K2SnI6 (P2_1/c): share of K replaced by Rb required for a target lattice parameter c

The share of K replaced by Rb is sought at which K2SnI6 (P2_1/c) has a lattice parameter c of 14.486 Å, within 0.020 Å, using calculations with MACE-MPA-0 in MACE 0.3.16. Runs could be performed at 0, 25, 50, 75 and 100 % and at no other settings.

The search starts at 50 %, which gives 14.319 Å. With the value too low and only one run so far, a second run at 25 % is needed. It yields 14.209 Å. The direction was wrong, so 75 %, on the other side, is tried next. It gives 14.472 Å. The search thus ends after three runs, the target of 14.486 Å being met within the tolerance.